Which of 9 crystals that contain titanium has a longitudinal speed of sound of 6.70 km/s, within 0.09 km/s? We calculated the longitudinal speed of sound one candidate at a time with PET-MAD-S 1.6 in UPET 0.3.1.

The mean atomic mass, already known for every candidate, is listed below.

| candidate | structure | mean atomic mass (u) |
|---|---|---|
| Ti4WC2N3 | R3m | 44 |
| Ti6VW3Si6 | P312 | 66 |
| Ti4Ta2WMoSi8 | Amm2 | 66 |
| TiNbPtRu | P4mm | 109 |
| Hf2TiC3 | P-3m1 | 73 |
| Ti2NbVSi8 | C222 | 39 |
| TiMo3 | P4/mmm | 84 |
| ZrTiCS | R3m | 46 |
| ZrTi2WSi8 | Amm2 | 50 |

For crystals that contain titanium, earlier results show a lower longitudinal speed of sound mostly where the mean atomic mass is higher, so this trend guides the search.

We started with Ti4WC2N3, which gives 7.81 km/s.

Since the result is too high, we chose Ti6VW3Si6, whose mean atomic mass is higher at 66 u, and obtained 6.51 km/s.

This is too low, so we turned to a crystal with a lower mean atomic mass: ZrTi2WSi8, whose mean atomic mass is 50 u, gives 6.70 km/s.

That is close enough to the target, 6.70 km/s, and the search ends with this crystal after three runs.